At which share of As replaced by Sb does the lattice parameter a of In3As2P (Pmm2) reach 4.32 Å, to within 0.01 Å? Calculations with SevenNet-l3i5 in SevenNet 0.13.0 answer this. Runs are possible only at 0, 25, 50, 75 and 100 %.

The first run, at 50 %, gives 4.41 Å. Too high. The direction is not yet known, so a second run is made at 75 %. It gives 4.46 Å. A straight line through the two latest points meets the target at roughly 5 %. Next is 0 %, the nearest available, giving 4.32 Å. The run at 0 % gives 4.32 Å, which meets the target of 4.32 Å.